# Finding the right biaxial strain in the (010) plane for the band gap of Ga4GeO8 (C2/m)

In this part we want to find the biaxial strain in the (010) plane at which the band gap of Ga4GeO8 (C2/m) reaches 2.14 eV, within 0.02 eV. To answer this we ran calculations with PBEsol in VASP 6.6.1. The calculations could be done at -2, -1, 0, +1 and +2 % only.

The first run, at 0 %, gives 2.25 eV.

The result is too high. With only one point the direction is unclear, so we checked -2 % as well: 2.45 eV.

From a straight line through the last two runs we expect the target at about +1.1 %. The nearest setting is +1 %, giving 2.15 eV.

This is close enough to 2.14 eV, and we are done after three runs.